Suppose we need the volume per atom of Ga2SeS (P6_3mc) to be 22.60 Å³, to within 0.04 Å³. At which biaxial strain in the (0001) plane does that happen? Calculations with PET-MAD-S 1.6+D3(BJ) in UPET 0.3.1 can tell us. You cannot pick any value you like here. Runs are possible at -1.5, -1, -0.5 and 0 %, and at no other settings.

At -1 %, the first run comes out at 22.53 Å³.

So far the value is too low. Since stretching a crystal usually gives it more volume, the next setting should lie on the side this points to, so we try -0.5 %. It gives 22.71 Å³. Neighbouring settings -1 % and -0.5 % bracket the target of 22.60 Å³, yet neither comes within the tolerance, so no setting works here. Of the two, -1 % comes closest, giving 22.53 Å³. Drawing a straight line between the two results, we would reach the target at about -0.81 %.